Screening of elemental crystals for a target elastic constant C12

Calculations with WC in GPAW are performed on one candidate at a time to find which of 9 elemental crystals has an elastic constant C12 of 48 GPa, within 8 GPa.

The volume per atom of each candidate, known from earlier calculations, is listed in the following table.

```
candidate	volume per atom (Å³)
Pt (fcc)	15.2
Sn (diamond)	34.8
Hf (fcc)	21.7
Nb (bcc)	17.5
Co (fcc)	10.5
Ru (fcc)	13.4
Au (bcc)	17.5
C (diamond)	5.6
Ba (bcc)	58.1
```

Earlier results for elemental crystals show that those with a larger volume per atom mostly have a lower elastic constant C12. This trend was used to guide the choice of candidates.

Calculation of Ba as the first candidate yields 8 GPa.

The value is too low, and Sn, having a smaller volume per atom of 34.8 Å³, is therefore examined. It gives 32 GPa.

This result is too low, so a crystal with a smaller volume per atom is taken next: Hf, with a volume per atom of 21.7 Å³. It gives 91 GPa.

After three runs, the search was concluded without a match. A volume per atom between 21.7 Å³ and 34.8 Å³ is indicated for the sought crystal by the guiding rule and the data collected, but no untried candidate lies within that range. The nearest result was that of Sn, 32 GPa.